Searching among crystals with the cubic perovskite structure for a wanted elastic constant C12

Our goal is an elastic constant C12 of 87.6 GPa, within 1.0 GPa, and the candidates are 8 crystals with the cubic perovskite structure. Each is calculated separately with vdW-DF using SIESTA 5.4.2.

Each candidate's volume per atom is available from earlier calculations, and the table that follows sets these values side by side.

```
candidate  volume per atom (Å³)
SnPbO3                     14.9
HfPbO3                     14.8
PbTiO3                     12.9
TaZnO3                     12.9
MgTaO3                     13.0
TaHgO3                     13.4
TaCdO3                     13.3
PbZrO3                     15.1
```

The choice of candidates is guided by what earlier results show for crystals with the cubic perovskite structure, namely that those with a larger volume per atom mostly have a lower elastic constant C12.

Taking MgTaO3 first, we obtain 98.0 GPa. That result is too high, so a crystal with a larger volume per atom comes next: TaHgO3, whose volume per atom is 13.4 Å³. It gives 117.2 GPa. The calculation for TaHgO3 goes against the rule of thumb, since the result moved away from the target. Other factors besides the volume per atom matter, but we continue the search. Since the value lies above the target, we turn to a crystal with a larger volume per atom, namely SnPbO3 with 14.9 Å³, and obtain 73.7 GPa. Since the value lies below the target, we turn to a crystal with a smaller volume per atom, namely HfPbO3 with 14.8 Å³, and obtain 88.0 GPa. With that, the search is over, since this crystal matches the target within the tolerance after four runs.